**A target mean nearest-neighbour distance among crystals that contain nitrogen**

Which of 14 crystals that contain nitrogen has a mean nearest-neighbour distance of 2.18 Å, within 0.03 Å? We calculate the mean nearest-neighbour distance one candidate at a time with PBE in GPAW. The mean atomic masses of all candidates are available beforehand and listed here:

\begin{tabular}{lr}
\hline
candidate & mean atomic mass (u) \\
\hline
TiWN2 (P-3m1) & 64.9 \\
VCr2N3 (R32) & 32.8 \\
Zr2N2O (I4/mmm) & 45.3 \\
Zr2TeN (Pmm2) & 81.0 \\
ZnGeN2 (R3m) & 41.5 \\
ScBN2 (R3m) & 20.9 \\
Al5InN6 (P3m1) & 27.8 \\
TiNb2N3 (P-3m1) & 45.9 \\
NbVCN (P-6m2) & 42.5 \\
Zr2HfTaN4 (P3m1) & 74.7 \\
RbScCuN2 (P-4m2) & 44.4 \\
CeN (rock salt) & 77.1 \\
AlGaB2N4 (Amm2) & 21.8 \\
Zr2CN (R-3m) & 52.1 \\
\hline
\end{tabular}

The choice is guided by earlier results for crystals that contain nitrogen, where a higher mean atomic mass mostly went along with a larger mean nearest-neighbour distance. The first candidate is Zr2TeN, with a mean nearest-neighbour distance of 2.53 Å. The last value is too high. A lower mean atomic mass points to TiNb2N3, at 45.9 u, which gives 2.17 Å. The value is within the tolerance, so the search ends with this crystal after two runs.